# Search among crystals of space group P-3m1 for a given band gap

Question: which of the 10 crystals of space group P-3m1 has a band gap of 2.3 eV, within 0.1 eV? The band gap is calculated with PBE+U in GPAW, one candidate at a time. The geometries used here come from a relaxation with PBEsol.

Each candidate, with its mean atomic mass, which is already known:

| candidate | mean atomic mass (u) |
|---|---|
| Ga3InCu4O8 | 44.1 |
| ZnCu2SnO4 | 46.9 |
| Cu2AgF3 | 48.7 |
| ScAlCu2O4 | 32.9 |
| AlGa3Cu4O8 | 38.6 |
| ZnCu2PbO4 | 58.0 |
| K2AgF3 | 40.5 |
| FeNi2O3 | 36.9 |
| ScGa3Cu4O8 | 39.8 |
| ScInCu2O4 | 43.9 |

In earlier results for crystals of space group P-3m1, the band gap is mostly smaller where the mean atomic mass is higher. This is used to select among the candidates.

First, Cu2AgF3. Result: 0.0 eV. The result falls short of the target. Next: ScAlCu2O4, whose mean atomic mass is lower (32.9 u). Result: 2.2 eV. The target is 2.3 eV, and this crystal meets it. Total: two runs.